Among 15 films with (0001) faces, I want one whose surface energy is 2.492 J/m², within 0.080 J/m². I run MEAM in LAMMPS, one candidate after another.

Earlier calculations give the mean nearest-neighbour distance of each candidate:

| candidate | crystal structure | film | mean nearest-neighbour distance (Å) |
|---|---|---|---|
| TiNi3(0001) | P6_3/mmc | 10.3 Å | 2.51 |
| MnFe2(0001) | CdI2 type | 9.7 Å | 2.42 |
| Pb(0001) | hcp | 8.9 Å | 3.43 |
| Fe2Ni(0001) | CdI2 type | 9.7 Å | 2.40 |
| Ag(0001) | hcp | 12.0 Å | 2.85 |
| Fe4Co(0001) | R-3m | 12.3 Å | 2.42 |
| Ti(0001) | hcp | 9.3 Å | 2.86 |
| Cu(0001) | hcp | 4.1 Å | 2.47 |
| Al(0001) | hcp | 11.7 Å | 2.83 |
| Fe4CoNi2(0001) | R-3m | 17.2 Å | 2.42 |
| CoCu2(0001) | P-3m1 | 19.0 Å | 2.52 |
| Rh(0001) | hcp | 4.3 Å | 2.68 |
| MnFe2Ni9(0001) | P-3m1 | 12.1 Å | 2.48 |
| FeCo2(0001) | CdI2 type | 12.3 Å | 2.50 |
| LiMg2(0001) | P6_3/mmc | 15.1 Å | 3.01 |

For films with (0001) faces, I know from earlier results that the surface energy is mostly lower when the mean nearest-neighbour distance is larger. I pick candidates accordingly. The first calculation, for Pb(0001), gives 0.356 J/m². Below target. The next choice is Rh(0001), with a smaller mean nearest-neighbour distance of 2.68 Å, giving 2.529 J/m². That matches 2.492 J/m², so the search ends here.